Finding the pressure at which AlAs (zinc blende) reaches a target volume per atom

The task is to bring the volume per atom of AlAs (zinc blende) to 21.376 Å³, within 0.080 Å³, by changing the pressure. Each run is a PBEsol calculation in Quantum ESPRESSO 7.5. The available settings are 0, 2, 4 and 6 GPa. Runs at any other setting are not possible.

The first run, at 2 GPa, gives 22.310 Å³. From physics we know that pressure lowers the volume per atom. The current value is too high, so we move to 4 GPa. The result is 21.790 Å³. A straight line through the last two runs reaches the target at about 5.6 GPa. The nearest available setting is 6 GPa. It gives 21.325 Å³. It is within the tolerance. So three runs were enough to reach the target.